## Finding a crystal with a given effective hole mass among crystals of space group P3m1

Which of 9 crystals of space group P3m1 comes to an effective hole mass of 0.192 mₑ, within 0.040 mₑ, is found by calculating the candidates one after another with r2SCAN in the unnamed code. For each of the candidates, the minimum direct gap is known from previous calculations:

| candidate | minimum direct gap (eV) |
|---|---|
| Mg6TeSe5 | 2.257 |
| ScAl2N3 | 3.344 |
| Al3Ga2InSb6 | 0.296 |
| YGa2In3N6 | 1.310 |
| Si5PbC6 | 1.176 |
| ZnCd5Te4Se2 | 0.753 |
| Al2GaP3 | 2.528 |
| GaB2SbAs2 | 0.535 |
| AlGaIn4P6 | 1.078 |

The choice of candidates is guided by what earlier results show for crystals of space group P3m1: a larger minimum direct gap usually comes with a larger effective hole mass.

First in line is AlGaIn4P6, with a result of 0.256 mₑ.

To bring the value down toward the target, we take ZnCd5Te4Se2, with a smaller minimum direct gap of 0.753 eV. Its result is 0.276 mₑ.

Against expectation, the result for ZnCd5Te4Se2 is further from the target than before. The minimum direct gap is only part of the story, and the search proceeds. To bring the value down toward the target, we take GaB2SbAs2, with a smaller minimum direct gap of 0.535 eV. Its result is 0.177 mₑ.

With this, the target of 0.192 mₑ is met within the tolerance, and the search among the crystals is over.